This search looks for the strain along [100] under uniaxial stress that brings the mean nearest-neighbour distance of TiGeO4 (Pmmm) to 1.942 Å within 0.002 Å, using CP2K with PBE. Calculations are possible at -2, -1, 0, +1 and +2 %, and at no other settings.

At +2 %, the first calculation comes out at 1.947 Å. Running +1 % next gives 1.941 Å. This setting was chosen because the value was too high and stretching a crystal usually moves its atoms apart. That is close enough to 1.942 Å, and the search ends after two runs. Exactly 1.942 Å would correspond to about +1.17 %, going by interpolation between the runs.